Calculations with PBE+D3 in SIESTA 5.4.2 are used to find the biaxial strain in the (111) plane at which the minimum direct gap of CaMgGe (half-Heusler) equals 1.224 eV to within 0.010 eV. Only the settings -3, -2, -1 and 0 % were available for the runs.

The first run, at 0 %, gives 1.356 eV. A value that is too high at an end of the range leaves just one direction to go. So the search moves to -2 %. This run gives 1.221 eV. Since this result is close enough to the target of 1.224 eV, the search ends. Exactly 1.224 eV would follow, by interpolation between the runs, at about -1.96 %.